# Selection of a crystal by work function from sheets that contain vanadium

The aim was to find which of 16 sheets that contain vanadium had a work function of 5.867 eV, within 0.040 eV. The work function was calculated with PBE+D3(BJ) in GPAW, one candidate at a time. The following table gives the mean nearest-neighbour distance of the candidates, as found in earlier calculations.

```
candidate                   form  mean nearest-neighbour distance (Å)
VAlSe4                  2 layers                               2.4639
Hf2VSe6             single layer                               2.5935
VTeSe                   2 layers                               2.5460
VSnSe4                  2 layers                               2.5311
VSnS4                   2 layers                               2.3965
VCl3                    2 layers                               2.3722
VPt2Se6             single layer                               2.5152
VS2        turned 180°, S over V                               2.3491
Hf2VS6                  2 layers                               2.4529
VOF                 single layer                               1.9678
VSn2Se3S3               2 layers                               2.5135
VSbSe4                  2 layers                               2.5173
VWS4                    2 layers                               2.3622
VSeS                    3 layers                               2.3831
HfVSe4                  2 layers                               2.5527
TiVS4               single layer                               2.3707
```

Earlier results for sheets that contain vanadium had shown that those with a larger mean nearest-neighbour distance mostly had a smaller work function. This guided the choice of candidates.

The first candidate, HfVSe4, gave a work function of 5.375 eV. This was too low, so a crystal with a smaller mean nearest-neighbour distance came next: VS2, with 2.3491 Å. It gave 5.972 eV. Following a straight line through the two latest results, the target lay at a mean nearest-neighbour distance of about 2.3849 Å. VSeS, at 2.3831 Å, was the nearest of those left and gave 4.907 eV. A result that low called for a smaller mean nearest-neighbour distance. The next candidate, VWS4, with a mean nearest-neighbour distance of 2.3622 Å, gave 5.884 eV. This crystal was the one sought, and no further candidates were examined.